# AlInSbN (P3m1): choice of strain along [0001] under uniaxial stress for a target mean nearest-neighbour distance

This entry looks for the strain along [0001] under uniaxial stress at which AlInSbN (P3m1) has a mean nearest-neighbour distance of 2.1731 Å, within 0.0006 Å. The runs use PBE in the unnamed code. Only -2, -1, 0, +1 and +2 % can be used as settings.

First run: 2.1754 Å at 0 %. The last result was too high. The choice of the next setting follows from the fact that stretching a crystal usually moves its atoms apart. That setting is -1 %. It yields 2.1728 Å. That is within the allowed distance from 2.1731 Å. The search is complete. The setting for exactly 2.1731 Å is about -0.88 %, by interpolation between runs.